Here we search for the biaxial strain in the (100) plane that gives Hf3SiO8 (Immm) a density of 8.69 g/cm³, within 0.01 g/cm³. Each run is a calculation with LAK in VASP. The available settings are -2.25, -1.5, -0.75 and 0 %, and runs can only be done at these values.

Our first run is at 0 %. It gives 8.42 g/cm³. Our result is too low, so we need to move the setting. We know that stretching a crystal usually lowers its density. That points us to -0.75 %, which gives 8.51 g/cm³. The linear estimate from the last two runs is about -2.25 %. The closest setting we can use is -2.25 %, which gives 8.69 g/cm³. We have hit the target of 8.69 g/cm³ closely enough, so no more runs are needed. In total the search took three runs.